A crystal with a wanted electron affinity among films with (11-20) faces that contain iodine

The task is to find, among 12 films with (11-20) faces that contain iodine, a crystal whose electron affinity is 4.09 eV within 0.09 eV. Each candidate is computed in turn with PBE in GPAW 26.7.0. The band gap of each candidate is known from earlier calculations and is listed in the table below.

```
candidate         crystal structure                     film  band gap (eV)
CaIF(11-20)                P6_3/mmc                   11.0 Å           3.70
MnCdPI(11-20)                  P3m1                    3.9 Å           0.44
Y3C2I(11-20)                  P-3m1                    7.5 Å           0.50
Mg2AsI(11-20)                   R3m                    8.8 Å           1.34
Cs2IF(11-20)                   R-3m                    4.8 Å           3.58
Li2ICl(11-20)                  R-3m                    6.0 Å           3.50
Cs2RbKI4(11-20)                   –   11 Å, K at the surface           3.43
Na3ICl2(11-20)                P-3m1                    8.5 Å           3.37
CsRbI2(11-20)                  R-3m                    8.1 Å           3.19
Sr2H3I(11-20)                 P-3m1                    6.4 Å           2.67
NaCaLaI6(11-20)                P312                    7.9 Å           2.48
Cs2RbTlI4(11-20)                  –  11 Å, Tl at the surface           3.48
```

For films with (11-20) faces that contain iodine, a larger band gap mostly goes with a smaller electron affinity, as earlier results show. We use this to choose. Starting with Cs2RbTlI4(11-20), the calculation gives an electron affinity of 1.86 eV. As the value falls short of the target, the next candidate should have a smaller band gap. This is Y3C2I(11-20), at 0.50 eV, which gives 2.39 eV. To bring the value up, the next candidate has a smaller band gap: MnCdPI(11-20) (0.44 eV). It returns 4.07 eV. The search ends with MnCdPI(11-20) at 4.07 eV, after three runs.